At which biaxial strain in its plane does ZrSeS (single layer) have a film height of 2.94 Å, within 0.01 Å? Calculations with optB88-vdW in CP2K provide the answer. The calculations can only be run at the following settings: -1.5, 0, +1.5 and +3 %.

The first run, at +1.5 %, gives 2.99 Å.

That is too high, and a single run does not show which way to move, so a second run follows at +3 %. It gives 2.94 Å.

This agrees with the target within the tolerance, which concludes the search.